**Selection by volume per atom among crystals that contain boron**

Among 10 crystals that contain boron, the one with a volume per atom of 18.467 Å³, within 0.500 Å³, is sought. Candidates are calculated one after another with r2SCAN+D3(BJ), using GPAW.

The following table gives the known mean atomic mass of every candidate.

| candidate | structure | mean atomic mass (u) |
|---|---|---|
| B4PN3 | P-43m | 15 |
| AlB3Sb4 | Pmm2 | 68 |
| BP | zinc blende | 21 |
| Al2BAs2P | I-4m2 | 41 |
| AlB7N8 | P-6m2 | 13 |
| Na3BSeS2 | C2/c | 32 |
| LiBe2BO3F2 | R32 | 14 |
| CsBe2BO3F2 | R32 | 28 |
| BN | rock salt | 12 |
| InBN2 | Pmm2 | 38 |

The choice was guided by a trend found in earlier results for crystals that contain boron: where the mean atomic mass is higher, the volume per atom is mostly larger as well.

AlB7N8 is calculated first and gives 9.808 Å³. To raise the result, a candidate with a higher mean atomic mass is selected: InBN2 (38 u), giving 13.354 Å³. Since the result is too low, Al2BAs2P is chosen next for its higher mean atomic mass of 41 u. Its calculated value is 18.756 Å³. Its value lies within the tolerance, and it is thus the crystal sought.